Among 8 crystals of space group R3 that contain nitrogen, a crystal with an elastic constant C11 of 354 GPa, within 9 GPa, was sought. Candidates were calculated one after another using SevenNet-0 in SevenNet 0.13.0. Values of volume per atom for each candidate, taken from earlier calculations, were as follows.

| candidate | volume per atom (Å³) |
|---|---|
| ZrHf3WMoN6 | 11.23 |
| TaWMoN3 | 10.68 |
| ZrHf3Mo2N6 | 11.27 |
| Cd2Ge2N3Cl3 | 17.37 |
| Hf3Ge3N8 | 13.68 |
| Zr3Ge3N8 | 14.03 |
| ZrHf3W2N6 | 11.22 |
| Si3Ge3N8 | 10.61 |

In earlier results for crystals of space group R3 that contain nitrogen, a lower elastic constant C11 was mostly found where the volume per atom was larger. This trend guided the search.

The first calculation, for Hf3Ge3N8, gave 199 GPa.

The result was below the target, so the next candidate had a smaller volume per atom. This was Si3Ge3N8 (10.61 Å³), which gave 398 GPa.

The last two results, joined by a straight line, suggested a volume per atom of about 11.29 Å³. The next run was therefore for ZrHf3Mo2N6, at 11.27 Å³, and gave 342 GPa.

A straight line through the last two results gave about 11.13 Å³ for the volume per atom at the target. The candidate left closest to this was ZrHf3W2N6, at 11.22 Å³, and it gave 355 GPa.

This crystal was accepted as the one sought, which ended the search.